Finding the biaxial strain in the (0001) plane at which LaNi3 (R-3m) reaches a given strain normal to the plane

In this exercise we look for the biaxial strain in the (0001) plane at which LaNi3 (R-3m) has a strain normal to the plane of 0.4 %, within 0.1 %. The calculations are done with PBEsol in VASP 6.6.1. The setting cannot be varied freely here, because results can be obtained at -1, -0.5, +0.5 and +1 % and at no other values.

The first run, at -1 %, gives 0.9 %.
So far the value is too high. Since a crystal that is stretched in a plane usually gets thinner across it, the next setting should lie on the side that corrects this, and we therefore try -0.5 %, which gives 0.4 %.
Since this is close enough to the target of 0.4 %, no further runs are needed.